## Finding the share of O replaced by S that gives ScBO3 (R-3c) the wanted lattice parameter a

The task was to determine the share of O replaced by S that brings the lattice parameter a of ScBO3 (R-3c) to 5.743 Å within 0.060 Å. I used PBE in the unnamed plane-wave code for this. Only the settings 0, 33.3, 66.7, 83.3 and 100 % can be run, and no values in between.

A first run at 0 % gave a value of 4.793 Å. 33.3 % was tried next, because the first run, made at the end of the range of settings, gave a value that was too low and left candidates on one side only. It gave 5.137 Å. Since the last step helped but did not go far enough, I continued to 66.7 %, which gave 5.199 Å. The value moved toward the target without reaching it. Continuing in the same direction, the run at 100 % gave 5.975 Å. A linear estimate from the last two runs places the target at about 90 %. I ran the nearest available setting, 83.3 %, and obtained 5.739 Å. As this is within the tolerance, no further runs were needed. The search took five runs in total.